Searching crystals of space group P-6m2 that contain oxygen for a wanted value of Debye temperature

The target was a Debye temperature of 465.87 K, with a tolerance of 10.00 K, and the candidates were 16 crystals of space group P-6m2 that contain oxygen. Each run used PBEsol in VASP and covered a single candidate. Before any runs were made, the mean atomic mass of every candidate was available, and the table listed it.

```
candidate  mean atomic mass (u)
La2LuScO6                  59.4
KSrCO3F                    29.4
Sc2AlGaO6                  28.3
LaLuO3                     72.4
Al2InCuO4                  37.0
MgZnO2                     30.4
BaSrO2                     64.2
LuGaIn2O6                  57.0
YGaIn2O6                   48.4
ScGaIn2O6                  44.0
Ga2InCuO4                  47.7
AlGaIn2O6                  42.2
LuY2ScO6                   49.4
CsCdCO3F                   46.3
CdAgHCO3                   40.2
Y2ScAlO6                   34.6
```

For crystals of space group P-6m2 that contain oxygen, earlier results indicated that a higher mean atomic mass mostly went with a lower Debye temperature. We used this to choose among the candidates. The first candidate was AlGaIn2O6, whose Debye temperature came out as 543.02 K. The last value exceeded the target, so LuY2ScO6, with its higher mean atomic mass of 49.4 u, was calculated next, giving 470.47 K. The value was close enough to 465.87 K, and the search stopped with this crystal.